# Searching crystals that contain aluminium for a target band gap

For 9 crystals that contain aluminium, PBEsol+D3 calculations in GPAW determine the band gap one crystal at a time until one matches 5.691 eV within 0.200 eV. Before these calculations, we relax all crystal structures with PBE+D3(BJ).

Below, we list the mean atomic mass that is already known for each candidate.

| candidate | mean atomic mass (u) |
|---|---|
| Al4Se3S (P3m1) | 47.11 |
| AlBAs2 (P-6m2) | 46.91 |
| AlHO2 (Pmn2_1) | 15.00 |
| AlB3P2N2 (Cm) | 18.67 |
| AlPN2 (P-6m2) | 21.49 |
| AlHO2 (Pnma) | 15.00 |
| AlHO2 (Pnnm) | 15.00 |
| Al2SeS (P-6m2) | 41.25 |
| AlHO2 (Pmmn) | 15.00 |

For crystals that contain aluminium, earlier results link a higher mean atomic mass to a smaller band gap in most cases, and the choice of the next candidate follows this trend.

We start with AlPN2, whose band gap comes out as 0.000 eV. That is too low, so the next candidate has a lower mean atomic mass: AlHO2 (Pmn2_1), at 15.00 u. It gives 5.780 eV. The result falls within the tolerance of the target, so this crystal is the one sought, found after two runs.